**Finding the strain along [001] under uniaxial stress that gives Si11GeN16 (P1) the wanted band gap**

We want to find the strain along [001] under uniaxial stress at which Si11GeN16 (P1) has a band gap of 4.94 eV, within 0.01 eV. The runs are done with r2SCAN in GPAW. Keep in mind that calculations are available only at -2, -1, 0, +1 and +2 %, so the answer has to be one of these settings.

Starting at 0 %, we find 5.01 eV. Too high. To learn which direction helps, we make a second run at -2 % and obtain 5.12 eV.

Drawing a straight line through the last two results, we expect the target at about +1.3 %. The nearest setting we can use is +1 %, and it gives 4.94 eV. This meets the target of 4.94 eV within the tolerance, so no further runs are needed.